We vary the biaxial strain in the (010) plane for MgGeN2 (P2_1/c). The goal is an in-plane stress of 3.6 GPa, within 0.4 GPa. The calculations use PBE in SIESTA. The calculations can be done only at -2, -1, +1 and +2 %.

A first run at −2 % gives −3.4 GPa. Our value is too low. It is known that more stretching needs more tensile stress. This points to −1 % as the next setting. With −1 %, the value is −1.7 GPa. The last two runs give a linear estimate of about +2.1 %. The nearest available setting is +2 %. There we get 3.7 GPa. This value is close enough to the target. No further runs are needed.